This search concerns GaInN2 (Pmn2_1). We want its minimum direct gap to come to 1.35 eV, within 0.01 eV, by choosing the strain along [010] under uniaxial stress. Each setting is calculated with HSE06@PBE in GPAW. Before these calculations, all structures were relaxed with PBE. Only a fixed set of settings is available. These are -2, -1, 0, +1 and +2 %.

The first setting tried is 0 %. It yields 1.27 eV. The value is too low. To find the direction, we try -2 %. This gives 1.35 eV. The result agrees with 1.35 eV within the tolerance. The search ends after two runs.